Using PBE in ABINIT, we vary the share of Ti replaced by C for TiO2 (P6_222) until its lattice parameter c comes to 6.30 Å, within 0.08 Å. Only the settings 0, 33.3, 66.7 and 100 % are available for runs.

We start at 100 % and obtain 4.65 Å. Starting from an extreme setting gave a value that is too low. That leaves settings on one side only, and the next run, with 66.7 %, gives 5.39 Å. A straight line through the two latest results hits the target at about 26 %. The closest setting is 33.3 %, with a result of 5.77 Å.

The step helped but did not go far enough. At 0 %, further along, the result is 6.31 Å. This is within the tolerance, so the search ends here. Between the runs, exactly 6.30 Å is reached at about 0.6 %, by interpolation.